## Search over biaxial strain in the (001) plane for a chosen volume per atom of Hf2TiVN4 (P2/m)

The target was a volume per atom of 10.503 Å³ for Hf2TiVN4 (P2/m), within 0.020 Å³, reached by varying the biaxial strain in the (001) plane. The calculations used PBE in the unnamed code. Runs were possible only at -2.4, -1.6, -0.8 and 0 %.

A first calculation at 0 % returned 10.611 Å³. The last value came out too high. As stretching a crystal usually gives it more volume, the appropriate side was clear, and -1.6 % produced 10.390 Å³. A straight line through the last two runs reached the target at about -0.78 %. The nearest available setting, -0.8 %, gave 10.500 Å³. As this lay within the tolerance, the search stopped here, having used three runs.